The question is this. At what biaxial strain in the (0001) plane does the mean nearest-neighbour distance of Al6Sb3As2P (P3m1) reach 2.5385 Å, within 0.0008 Å? We answer it with PET-OMat-S calculations in UPET. Runs are only possible at 0, +0.75, +1.5 and +2.25 %.

At 0 %, the starting point, the value is 2.5334 Å. The result so far is too low. Physics gives a guide here: stretching a crystal usually moves its atoms apart. Following it, we choose +1.5 % and obtain 2.5443 Å.

A linear estimate from the last two points puts the target near +0.70 %. We run at +0.75 %, the closest setting on offer, and get 2.5388 Å. The result falls within the tolerance. No further runs are needed.

For reference, the runs are set out below in the order in which they were done.

```
strain (%)  mean nearest-neighbour distance (Å)
0                                        2.5334
1.5                                      2.5443
0.75                                     2.5388
```